The question is at which biaxial strain in the (001) plane the volume per atom of Al2Ga2InAs5 (I-4m2) reaches 23.935 Å³, within 0.050 Å³. We answer it with PBEsol calculations in VASP 6.6.1. The settings we can actually compute are 0, +1, +2 and +3 %, and no others.

Run one, at 0 %: 23.832 Å³.

We are too low at the moment. We know that stretching a crystal usually gives it more volume. That points to +2 %, which gives 24.290 Å³.

With the target between 0 % and +2 %, we pick +1 % in the middle range and get 24.066 Å³.

So the search ends without a match. 0 % and +1 % are adjacent settings that bracket 23.935 Å³, but neither is close enough. Of the two, 0 % is closer, giving 23.832 Å³. A linear estimate puts the crossing at about +0.4 %.